Finding the biaxial strain in the (001) plane at which Ti3Nb2N5 (Immm) reaches a target volume per atom

For Ti3Nb2N5 (Immm), we look for the biaxial strain in the (001) plane that brings the volume per atom to 9.69 Å³, within 0.02 Å³. The runs are done with PBEsol in Quantum ESPRESSO 7.5. Runs can only be done at -1, 0, +1 and +2 %. Nothing in between is available.

The first run, at 0 %, gives 9.79 Å³. So far the result is too high. It is known that stretching a crystal usually gives it more volume. This points to −1 % as the next setting, and it gives 9.68 Å³. This meets the target: at −1 %, the value is 9.68 Å³. Interpolation puts the setting for exactly 9.69 Å³ at roughly −0.91 %.